**Which biaxial strain in the (10-10) plane brings Si3Ge (P3m1) to the wanted density**

To find the biaxial strain in the (10-10) plane at which the density of Si3Ge (P3m1) comes to 2.862 g/cm³ (within 0.008 g/cm³), I did a series of GFN1-xTB calculations with tblite 0.8.0. Keep in mind that the calculations can only be done at -1, 0, +1 and +2 %.

The first run, at 0 %, gave 2.887 g/cm³. With the current value too high, and given that stretching a crystal usually lowers its density, the sensible next step was +2 %. It produced 2.809 g/cm³. A linear estimate from the last two runs gives about +0.6 %. Running at +1 %, the nearest setting available, gave 2.848 g/cm³. Neither of the adjacent settings 0 % and +1 % gets within the tolerance, although 2.862 g/cm³ lies between what they give. The best of them is +1 %, with 2.848 g/cm³. By linear interpolation the target would be reached at about +0.6 %, which is not one of the available settings.